The band gap of 9 crystals of space group P3_121 that contain oxygen is calculated one candidate at a time, with PBEsol in GPAW, until one reaches 2.70 eV within 0.20 eV. Known mean atomic mass of the candidates:

| candidate | mean atomic mass (u) |
|---|---|
| B2O3 | 14 |
| BaHgO2 | 92 |
| BaZnO2 | 59 |
| CO2 | 15 |
| BPO4 | 18 |
| HfO2 | 70 |
| AlPO4 | 20 |
| FePO4 | 25 |
| BaCoO2 | 57 |

Earlier results for crystals of space group P3_121 that contain oxygen show that a higher mean atomic mass mostly goes with a smaller band gap. This guides the choice of candidates.

1. Starting with BaCoO2 gives a band gap of 0.00 eV.
2. The result lies below the target, so FePO4 is tried next, as its mean atomic mass is lower (25 u). It gives 1.10 eV.
3. The value lies below the target, so B2O3 is chosen for its lower mean atomic mass, 14 u. It yields 6.38 eV.
4. The last two results, joined by a straight line, suggest a mean atomic mass of about 22 u. The nearest candidate still available is AlPO4 at 20 u. It gives 5.69 eV.

The search ended without a match. From the results and the search rule, the wanted crystal should have a mean atomic mass between 20 u and 25 u, but no untried candidate falls in that range. The closest result was that of FePO4, at 1.10 eV.